For Ga8SbAs6P (Pmm2), the question is which biaxial strain in the (001) plane gives a volume per atom of 24.213 Å³, with a tolerance of 0.030 Å³. The runs use GFN1-xTB in tblite. Calculations are available only at -1, 0, +1 and +2 %.

A first run at 0 % yields 24.443 Å³.

The value found up to this point is too high. Stretching a crystal usually gives it more volume, so the search moves to -1 %, where the result is 24.203 Å³.

The result is within the tolerance, and with that the search is complete after two runs.

By interpolation between the runs, the setting for exactly 24.213 Å³ is about -0.96 %.